# On the pressure needed for a given density in Na (bcc)

Calculations with r2SCAN+D3(BJ) in VASP are used to find at which pressure the density of Na (bcc) comes to 1.433 g/cm³, within 0.020 g/cm³. Runs could be performed at 0, 2, 4 and 6 GPa and at no other settings.

The first run, at 0 GPa, gives 1.029 g/cm³. Here the value was too low, and pressure raises the density. The next setting chosen on that basis was 4 GPa, giving 1.422 g/cm³. Since this is within the tolerance of the target value, the search was complete after two runs.